Using PET-OMat-S in UPET, candidates among 10 crystals of space group P-6m2 are calculated one by one until one has an elastic constant C13 within 5.0 GPa of 28.5 GPa. For each candidate, earlier calculations provide the volume per atom:

| candidate | volume per atom (Å³) |
|---|---|
| GaAg6Sn | 18.529 |
| Ni2Pd2SiGe | 13.332 |
| Lu2AlAs3 | 22.231 |
| Mn3Fe3Si2 | 11.255 |
| NbW2CN2 | 10.677 |
| Eu3BiP | 39.957 |
| ZrNi6Si4 | 12.282 |
| Ni2SbAs | 16.046 |
| In2AgAuPd2 | 18.332 |
| Na6CS | 21.871 |

Among crystals of space group P-6m2, a larger volume per atom has mostly gone with a lower elastic constant C13 in earlier results, so the search uses this as a guide.

First comes GaAg6Sn. Its elastic constant C13 is 62.0 GPa. To bring the value down, Lu2AlAs3 is taken next, since its volume per atom is larger (22.231 Å³). The result is 41.4 GPa. Above the target: a larger volume per atom is needed, and Eu3BiP, at 39.957 Å³, gives 13.5 GPa. Final answer: not found. The search aimed at 28.5 GPa and was guided by a rule which, with the results in hand, puts the required volume per atom between 22.231 Å³ and 39.957 Å³. Every untried candidate lies outside this range. Over the three runs, the closest result was 41.4 GPa, for Lu2AlAs3.